This section describes a search: at which pressure does the maximum zone-centre phonon frequency without LO shift of AlRu (CsCl type) come to 311.7 cm⁻¹, within 0.9 cm⁻¹? The calculations were done with PET-OMat-S, using UPET 0.3.1. For this question the available settings are 0, 2, 4 and 6 GPa. Intermediate values cannot be run.

The search begins at 0 GPa, with a result of 305.3 cm⁻¹. Since the first run, at the very edge of the range, fell short of the target, the search could only move one way. The run at 4 GPa followed and returned 317.8 cm⁻¹.

From the last two runs, a linear estimate gives about 2.0 GPa. At 2 GPa, the nearest available setting, the result is 311.7 cm⁻¹. Since this is within the tolerance, we stop here.